## Finding a given volume per atom among crystals of space group R3m

To find which of 15 crystals of space group R3m comes within 0.500 Å³ of a volume per atom of 19.647 Å³, I ran PBE+D3(BJ) in VASP for one candidate at a time.

Below is the mean atomic mass of each candidate, which is already known.

```
candidate	mean atomic mass (u)
In2B3PN4	35
InSb3Se6	95
WPBr	98
Mg2BiBr	84
Mo4Se7S	81
AlBP2	25
GaInSe2	86
InTlSe3	111
MgSnP2	51
Zr2BrN2Cl	54
Sc2Sb2Te5Se	105
BiSbTeSe2	123
In4Te3S3	94
In2IN	93
Sb3AsTe4Se2	111
```

The choice of candidates rests on earlier results for crystals of space group R3m: those with a higher mean atomic mass mostly have a larger volume per atom. The search begins with In2B3PN4, whose volume per atom is 10.164 Å³. The result is below the target, so I took Mo4Se7S, with a higher mean atomic mass of 81 u. It gives 19.400 Å³. This is the crystal I was looking for, so the search ends here.